Which strain along [001] under uniaxial stress gives ZrCoP2 (P4/nmm) a volume per atom of 14.55 Å³? The tolerance is 0.01 Å³. Runs with PBE in the unnamed code settle this. Each run must use one of the settings 0, +1, +2 and +3 %.

At 0 % the result is 14.41 Å³.
The value so far is too low. It is known that stretching a crystal usually gives it more volume. The next setting is chosen on the side this points to. That setting is +1 %. It gives 14.48 Å³.
Drawing a straight line through the last two results gives about +2.0 %. The closest setting available is +2 %. It yields 14.55 Å³.
With 14.55 Å³, the run at +2 % lies within the tolerance. The search is complete after three runs.

The table below lists all runs in the order in which they were made.

| strain (%) | volume per atom (Å³) |
|---|---|
| 0 | 14.41 |
| 1 | 14.48 |
| 2 | 14.55 |